**Finding the strain along [1-100] under uniaxial stress that gives a target minimum direct gap for Sc2Ge2Te5 (P-3m1)**

The aim is the strain along [1-100] under uniaxial stress at which Sc2Ge2Te5 (P-3m1) has a minimum direct gap of 0.97 eV (tolerance 0.01 eV). Runs were done with HSEsol in VASP 6.6.1. The input structures are rVV10-relaxed. The setting can only take the values 0, +1, +2 and +3 %.

A first run at 0 % yields 1.15 eV. Too high at the extreme setting means the remaining settings are all on one side. The next run uses +1 % and returns 1.10 eV.

From a linear estimate the target lies at about +3.6 %, so next is +3 %, the closest available. It gives 0.96 eV. The target was 0.97 eV, and this result is within the tolerance, which ends the search.